We want to know at which pressure the density of Bi2Te2S (R3m) comes to 8.40 g/cm³, give or take 0.03 g/cm³. The calculations were done with PBE+D3(BJ) in Quantum ESPRESSO. I should say that runs are possible at 0, 1.5, 3 and 4.5 GPa and at nothing in between.

At 0 GPa, the first calculation gave 7.70 g/cm³. The value so far is too low. Since pressure raises the density, the next setting belongs on the side that corrects this, so I tried 3 GPa, which gives 8.18 g/cm³. A straight line through the last two runs reaches the target at about 4.4 GPa. The nearest setting available is 4.5 GPa, which gave 8.38 g/cm³. This result is close enough to 8.40 g/cm³, so no further runs are needed. The search took three runs in total.